Target: lattice parameter a of TaNb3N4 (R-3m) equal to 3.128 Å ± 0.001 Å, varying the pressure. Method: SevenNet-l3i5, run in SevenNet 0.13.0. Only the settings 0, 2, 4 and 8 GPa can be computed.

Starting at 0 GPa, the result is 3.146 Å. Present result: too high. Relevant relation: pressure usually shortens the lattice parameters. Next setting: 2 GPa. Result at 2 GPa: 3.142 Å. A straight line through the last two runs reaches the target at about 9.0 GPa. The nearest available setting is 8 GPa, which gives 3.127 Å. The deviation from 3.128 Å is within the tolerance. The search is complete after three runs.